Adjusting strain along [010] under uniaxial stress to reach a chosen minimum direct gap in AlIn3N4 (C2/m)

Goal: a minimum direct gap of 1.67 eV (tolerance 0.01 eV) for AlIn3N4 (C2/m), by adjusting the strain along [010] under uniaxial stress. Method: HSE06@PBE in GPAW. The crystal structures were relaxed beforehand with PBE. Calculations can be carried out at -1, 0, +1 and +2 % and at no other setting.

I began with a run at 0 %, which gave 1.62 eV. The value is below the target. To find the direction, I tried +2 %, which gave 1.48 eV. A straight line through the last two runs reaches the target at about -0.7 %. The nearest available setting is -1 %, which gave 1.69 eV. This search stops without a setting that meets the tolerance. The target of 1.67 eV falls between the results of the adjacent settings -1 % and 0 %, and neither is close enough. The best available is -1 %, which gave 1.69 eV. A linear estimate between them places the target at about -0.7 %.